**Screening crystals that contain calcium for a given band gap**

This entry searches 12 crystals that contain calcium for one with a band gap of 3.44 eV, within 0.10 eV. Candidates are calculated one by one with PBE in CP2K.

The table below gives the mean nearest-neighbour distance of every candidate. These values come from earlier calculations.

```
candidate	mean nearest-neighbour distance (Å)
CaTi2O5 (Pmmn)	1.895
CaRu2P2 (I4/mmm)	2.509
CaNi2Ge2 (I4/mmm)	2.540
Ca2HfSnO6 (Fm-3m)	2.207
BaCaO2 (P-6m2)	2.580
SrCaTi2O6 (Imm2)	2.028
Ca2AuN (Heusler)	2.945
CaAl2GaAs (P3m1)	2.642
BaCaZr2O6 (Amm2)	2.174
CaScGaN2 (R3m)	2.196
CaMg2As2 (P-3m1)	2.766
CaMgH4 (I4_1md)	1.997
```

For crystals that contain calcium, earlier results indicate that the band gap is mostly smaller where the mean nearest-neighbour distance is larger. The search uses this to decide which candidate to try.

Starting with CaMg2As2 gives a band gap of 1.45 eV. This is too low. The next candidate is Ca2HfSnO6, whose mean nearest-neighbour distance is smaller, at 2.207 Å. It gives 3.48 eV. This is the one that was looked for, with the target of 3.44 eV met.